### Finding the strain along [100] under uniaxial stress at which Ga3In3Se4S2 (Cm) reaches a given density

The question is at which strain along [100] under uniaxial stress the density of Ga3In3Se4S2 (Cm) reaches 5.30 g/cm³, within 0.01 g/cm³. I answered it with LDA calculations in SIESTA 5.4.2. The available settings for runs are -3, -2, -1 and 0 %, and no others.

Starting at 0 % gives 5.21 g/cm³. The value so far is too low. Since stretching a crystal usually lowers its density, the next run was -2 %, which gave 5.27 g/cm³. The last two runs give a linear estimate of about -3.0 %. The next run is at -3 %, the nearest setting, and gives 5.30 g/cm³. That is close enough to 5.30 g/cm³, so no further runs are needed.